**Point defects in crystals that contain scandium: selection by defect formation energy**

Candidates: 11 point defects in crystals that contain scandium. Target defect formation energy 2.034 eV ± 0.200 eV. One calculation per candidate, r2SCAN, VASP. Known values of outward shift of the neighbours from previous calculations, per candidate:

```
candidate   crystal structure                                                              defect  mean outward shift of neighbours (Å)
Sc2AlIn3N6                 Pm           N vacancy (next to 1 Al, 3 In and 2 Sc), cell of 23 atoms                                  0.01
ScGeBiTe4                   –  Ge-on-Te antisite (next to 3 Bi and 3 Ge), sheet, cell of 28 atoms                                 −0.23
YSc3In2N6                Amm2                 N vacancy (next to 1 In and 5 Sc), cell of 23 atoms                                  0.04
MgScGaO4                 Imma           O vacancy (next to 2 Ga, 1 Mg and 1 Sc), cell of 27 atoms                                 −0.01
ScPtSb           half-Heusler                                 Sc-on-Sb antisite, cell of 24 atoms                                 −0.06
ScInN2                   R-3m                                        In vacancy, cell of 27 atoms                                  0.13
ScAg                CsCl type                                        Ag vacancy, cell of 31 atoms                                 −0.06
ScAl3O6                    Cm                 O vacancy (next to 1 Al and 2 Sc), cell of 29 atoms                                 −0.11
ScTaGa2Pt2             Pmc2_1                          Pt vacancy (4-fold site), cell of 23 atoms                                 −0.58
Sc3AlIn2N6               P4mm                          Sc vacancy (site 2 of 3), cell of 47 atoms                                  0.15
ScInSi2O7                  C2                           O vacancy (site 2 of 4), cell of 32 atoms                                  0.18
```

For point defects in crystals that contain scandium, earlier results give a trend: where the outward shift of the neighbours is larger, the defect formation energy is mostly higher. The choice of candidates follows this.

Start with the O vacancy in ScAl3O6: 6.897 eV. Above target. The next candidate, the Pt vacancy in ScTaGa2Pt2, has a smaller outward shift of the neighbours of −0.58 Å and returns 2.102 eV. This crystal fits. No further candidates checked.